At which biaxial strain in the (0001) plane does the mean nearest-neighbour distance of Ga6AsP5 (P3m1) reach 2.4058 Å, within 0.0010 Å? We answer this with PBE calculations in VASP 6.6.1. Keep in mind that runs are possible only at -1, 0, +1 and +2 %.

The first run, at 0 %, gives 2.3943 Å. At this point the value is too low. Recall that stretching a crystal usually moves its atoms apart. Following this, we move to +2 %, which gives 2.4059 Å. This matches the target of 2.4058 Å within the tolerance, so the search stops after two runs.